Goal: find the biaxial strain in the (0001) plane at which the band gap of AlInO3 (R3) reaches 2.74 eV, within 0.01 eV. Calculations with PBEsol in Quantum ESPRESSO 7.5. Only -1.5, -1, -0.5 and 0 % are open for calculation.

The first calculation, at 0 %, returns 2.62 eV. Starting at an end of the range gave a value that was too low. That leaves settings on one side only. The next run uses -0.5 % and gives 2.66 eV. A straight line through the last two runs reaches the target near -1.50 %. Nearest available setting -1.5 % gives 2.73 eV. This is within tolerance of the target, so the search ends.